# A target minimum direct gap among crystals of space group P6_3/mmc

The question is which of 9 crystals of space group P6_3/mmc has a minimum direct gap of 2.07 eV, to within 0.10 eV. Candidates are calculated one after the other with WC in Elk. The crystal structures were relaxed beforehand with PBEsol.

The mean atomic mass is already known for every candidate. The table below lists it.

| candidate | mean atomic mass (u) |
|---|---|
| NaH | 12.0 |
| LiH | 4.0 |
| CuBr | 71.7 |
| ScN | 29.5 |
| K3P | 37.1 |
| Li3P | 12.9 |
| Si | 28.1 |
| Na3P | 25.0 |
| KZnAs | 59.8 |

Earlier results for crystals of space group P6_3/mmc show that the mean atomic mass and the minimum direct gap mostly move in opposite directions. This trend guides the choice of candidates.

1. LiH is calculated first. The result is 2.91 eV.
2. The result is above the target. Moving to a higher mean atomic mass leads to Li3P, whose mean atomic mass is 12.9 u. The calculation gives 2.07 eV.

This crystal meets the target of 2.07 eV within the tolerance. Two runs were needed in total.